# Strain along [010] under uniaxial stress and the volume per atom of ZnCd3SeS3 (Pm)

This section asks one question. What strain along [010] under uniaxial stress gives ZnCd3SeS3 (Pm) a volume per atom of 24.72 Å³, within 0.01 Å³? Runs with r2SCAN in VASP 6.6.1 settle it. The available settings are 0, +0.75, +1.5 and +2.25 %. No others can be used.

The first run, at +1.5 %, gives 24.83 Å³. The value so far is too high. It is known that stretching a crystal usually gives it more volume. The next run therefore used 0 % and gave 24.72 Å³. This meets the target of 24.72 Å³ within the tolerance. The search ends after two runs.